The volume per atom of ZnSnSb2 (I-42d) should come to 31.44 Å³, within 0.10 Å³. The question is which pressure achieves this, and optB88-vdW calculations in SIESTA 5.4.2 settle it. The calculations could be run only at 0, 1, 2 and 4 GPa.

The first run, at 0 GPa, gives 32.65 Å³.
The result is too high. Basic physics says that pressure lowers the volume per atom. This makes 1 GPa the sensible next setting. It returns 31.99 Å³.
Following a straight line through the last two points leads to about 1.8 GPa. The nearest setting on offer is 2 GPa, and it yields 31.39 Å³.
That is within the tolerance, so the search ends here.